We want the lattice parameter a of Hf2TiVO8 (Pmm2) to be 3.870 Å, within 0.001 Å, and vary the pressure to get there. The calculations use SevenNet-l3i5 in SevenNet. Only the following settings can be run: 0, 1.5, 3 and 4.5 GPa.

We start at 0 GPa and obtain 3.877 Å. So far the result is too high. From physics we know that pressure usually shortens the lattice parameters. Following that, the next run is at 3 GPa, which gives 3.862 Å.

Drawing a straight line through the last two points puts the target near 1.4 GPa. We run at 1.5 GPa, the closest setting, and get 3.870 Å. Since this lies within the tolerance, the setting is accepted and the search ends.

The runs made so far are gathered in the following table, in order.

```
pressure (GPa),a (Å)
0,3.877
3,3.862
1.5,3.870
```